We want the biaxial strain in the (010) plane at which Zn3HgS4 (Pm) has a volume per atom of 20.81 Å³, to within 0.04 Å³, and we find it with PBEsol calculations in the unnamed code. Runs are possible at 0, +1, +2 and +3 %, and at no other settings.

A first calculation at 0 % yields 20.60 Å³. Physics gives a clear hint here, since stretching a crystal usually gives it more volume. As the value so far is too low, the next step is +1 %, which yields 20.83 Å³. This meets the target of 20.81 Å³ within the tolerance, so no further runs are needed. In all, the search took two runs.